Exercise: matching a density within a set of crystals that contain silver

Suppose a density of 13.4 g/cm³ is required, within 0.3 g/cm³. Which of 13 crystals that contain silver provides it? We calculate candidates one at a time, using VASP with PBEsol.

The table gives the known mean atomic mass of the candidates.

```
candidate	mean atomic mass (u)
LuAgSi (P-62m)	103.64
NiAgIr6 (P-6m2)	164.99
Nb4Al6Ag3Si3 (Pmm2)	58.84
Ag3Pt (Cmmm)	129.67
AlCoAg (half-Heusler)	64.59
Ag2Pd7Sn3 (P3m1)	109.73
Zr5HfAgAu2 (Fmm2)	126.27
CdAg2 (P6_3/mmc)	109.38
AgNbO3 (C2/m)	49.75
RbAg3Cl4 (Pm-3m)	68.86
AlCd2AgTe4 (I-42m)	108.76
LiAg3 (Cu3Au type)	82.64
In2Ag3Au (P-6m2)	125.04
```

Earlier results for crystals that contain silver show that those with a higher mean atomic mass mostly have a higher density. This guides the choice of the next candidate. The first candidate is LuAgSi, whose density comes out as 9.4 g/cm³. To bring the value up, the next candidate has a higher mean atomic mass: Zr5HfAgAu2 (126.27 u). It returns 10.3 g/cm³. As the value falls short of the target, the next candidate should have a higher mean atomic mass. This is NiAgIr6, at 164.99 u, which gives 19.5 g/cm³. By a straight line through the two latest results, the target lies near a mean atomic mass of 139.32 u. Trying Ag3Pt (129.67 u) gives 13.3 g/cm³. That result matches the target of 13.4 g/cm³, and the search stops after four runs.